## A search over the biaxial strain in the (100) plane for a given strain normal to the plane of Si7Ge9 (Pm)

We wanted to find the biaxial strain in the (100) plane at which the strain normal to the plane of Si7Ge9 (Pm) came to 1.5 %, within 0.3 %, and answered this with CHGNet 0.3.0 calculations in the chgnet package. The available settings were -2.4, -1.2, +1.2 and +2.4 %, and no calculations were made between or beyond them.

Starting at −2.4 %, we found 3.6 %. The result so far was too high. Since a crystal that is stretched in a plane usually gets thinner across it, the next run used +1.2 %, which gave −1.5 %. From the last two runs, a linear estimate put the target at about −0.9 %. The nearest setting we could use was −1.2 %. It gave 1.7 %. The result was close enough to 1.5 %, within the tolerance, and the search stopped here.